We look for the pressure that brings the maximum atomic spin moment of Fe3Pt (Cu3Au type) to 2.95 μB, allowing a tolerance of 0.01 μB. The calculations use r2SCAN in GPAW. Note for reference: the atomic positions and cells were relaxed with PBE before these calculations were run. Calculations are available only at 0, 3, 6, 9 and 12 GPa, so the answer has to be one of these settings.

The search opens with a run at 9 GPa, which gives 2.98 μB.
We are above the target, but one result is not enough to fix the direction. A run at 3 GPa gives 3.03 μB.
A straight line through the last two runs reaches the target at about 12.6 GPa. The nearest available setting is 12 GPa, which gives 2.96 μB.
That is close enough to 2.95 μB, and the search stops after three runs.